This report tracks a search for the biaxial strain in the (001) plane that brings the volume per atom of AlBAs2 (Cm) to 19.156 Å³ within 0.020 Å³, using PBEsol in VASP 6.6.1. The available settings are limited to 0, +0.5, +1 and +1.5 %.

The first run, at 0 %, gives 18.779 Å³. The value so far is too low. Since stretching a crystal usually gives it more volume, the next run used +1 %, which gave 19.036 Å³. A straight line through the last two results meets the target at about +1.47 %, so we run at the nearest available setting, +1.5 %, and get 19.161 Å³. That lies within tolerance of the target of 19.156 Å³. The search ends after three runs.